At which biaxial strain in the (001) plane does the mean nearest-neighbour distance of Ta3AgPtW3 (Pmmm) come to 2.7697 Å, within 0.0010 Å? We answer this with calculations using r2SCAN in the unnamed plane-wave code. The setup permits runs at -2.25, -1.5, -0.75 and 0 %. No intermediate or further settings enter the calculation.

Starting at -2.25 %, we find 2.7343 Å. So far the value is too low. We know that stretching a crystal usually moves its atoms apart. The next run therefore uses -1.5 % and returns 2.7553 Å.

A straight line through the last two runs reaches the target at about -0.99 %. The nearest available setting is -0.75 %, and it gives 2.7693 Å. This lies within the tolerance, and the search ends after three runs.